To find, among 10 crystals of space group C2/c, the one with a Debye temperature of 179.0 K, within 20.0 K, I calculated the candidates one by one using PET-OMat-S in UPET. Each candidate's mean nearest-neighbour distance was already available from earlier calculations, and the table below lists them.

| candidate | mean nearest-neighbour distance (Å) |
|---|---|
| Li5ZrP3 | 2.5356 |
| Co2Os | 2.5104 |
| PtP2 | 2.2610 |
| TaNb3N4 | 2.2139 |
| HfNb3N4 | 2.2215 |
| SrCoGe2O6 | 1.8727 |
| VWN2 | 2.1297 |
| CsFeTe2 | 2.8813 |
| AgAuPt | 2.8333 |
| Na3BSe3 | 2.4012 |

For crystals of space group C2/c, earlier results show the mean nearest-neighbour distance and Debye temperature mostly move in opposite directions: where the mean nearest-neighbour distance is larger, the Debye temperature is mostly lower. That guided the choice.

The search began with CsFeTe2, at 89.0 K. To bring the value up, the next candidate needed a smaller mean nearest-neighbour distance, so I took AgAuPt (2.8333 Å), which gave 189.5 K. That makes this crystal the one being looked for, and the search stops here.